I search for the biaxial strain in the (0001) plane that gives Co3Ru (R-3m) a Fermi velocity of 3.181 ×10⁵ m/s, within 0.007 ×10⁵ m/s. The runs use optB88-vdW in SIESTA 5.4.2. These values use structures that I first relax with PBEsol. The available runs cover -3, -2, -1 and 0 %, with nothing in between.

I start at 0 % and get 3.043 ×10⁵ m/s.

A value below the target came from the very first run, which used an extreme setting. Only the settings on the opposite side are left, and -1 % is tried next, giving 3.094 ×10⁵ m/s.

A straight line through the last two results points to about -2.7 %. I run -3 %, the closest setting available, and it gives 3.183 ×10⁵ m/s.

This meets the target 3.181 ×10⁵ m/s within the tolerance, so no further runs are needed.